**Which share of Zn replaced by Cd gives MgZn4O5 (Cm) the density we want**

What share of Zn replaced by Cd puts the density of MgZn4O5 (Cm) at 5.45 g/cm³? Within 0.04 g/cm³ is good enough. We try settings one by one with SevenNet-l3i5 in SevenNet. Runs are possible at 0, 25, 50, 75 and 100 %. That's the full list.

Let's begin at 25 %. We get 5.21 g/cm³.

The value is too low. To see which way it moves, we need a second run. At 50 % it's 5.44 g/cm³.

Close enough to 5.45 g/cm³. We can stop.